Which pressure gives MgZn3O4 (Pm) a minimum direct gap of 1.217 eV, to within 0.006 eV? Runs with PBEsol in FLEUR settle the question. The structures come from an earlier relaxation with PBE, not with the method used here. Only the settings 0, 2, 4, 6 and 8 GPa are available for runs.

The first run, at 6 GPa, gives 1.263 eV.

Too high, and with only one point you cannot tell the direction. The next run, at 2 GPa, gives 1.205 eV.

Between 2 GPa and 6 GPa the value crosses the target, so 4 GPa comes next. It gives 1.235 eV.

No setting reaches the target of 1.217 eV. The neighbouring settings 2 GPa and 4 GPa give results on either side of it, but neither lies within the tolerance. The closer one is 2 GPa, with 1.205 eV. A straight line between the two results crosses the target at about 2.8 GPa.